Among 9 crystals that contain lithium, one with an effective hole mass of 0.226 mₑ, within 0.050 mₑ, was sought. Each candidate was calculated in turn with PBEsol in GPAW. Earlier calculations had already given the band gap of every candidate. These values are listed below.

| candidate | structure | band gap (eV) |
|---|---|---|
| NaLi2Y3S6 | C2/m | 1.9 |
| Cs4NaLiGa2Cl12 | R3m | 3.2 |
| LiInSe2 | I-42d | 1.6 |
| NaLiY2S4 | Cm | 1.6 |
| NaLiSe2 | P6_3/mmc | 0.3 |
| LiGaS2 | R-3m | 1.2 |
| Li2MgSnSe2S2 | Pc | 2.1 |
| NaLi2Sb | Heusler | 0.7 |
| Li4TiS4 | I-42m | 2.4 |

Among crystals that contain lithium, earlier results had shown that the effective hole mass was mostly larger where the band gap was larger. The candidates were picked with this in mind.

1. The first candidate was LiInSe2, with an effective hole mass of 0.421 mₑ.
2. Since the value exceeded the target, LiGaS2, with its smaller band gap of 1.2 eV, was taken next, giving 0.560 mₑ.
3. With LiGaS2, the result moved away from the target despite its band gap. The rule of thumb did not hold here, and the search went on. Being too high, the result pointed to a smaller band gap. NaLi2Sb (0.7 eV) was calculated next and gave 0.238 mₑ.

This one fell within the tolerance and was taken as the result of the search for 0.226 mₑ.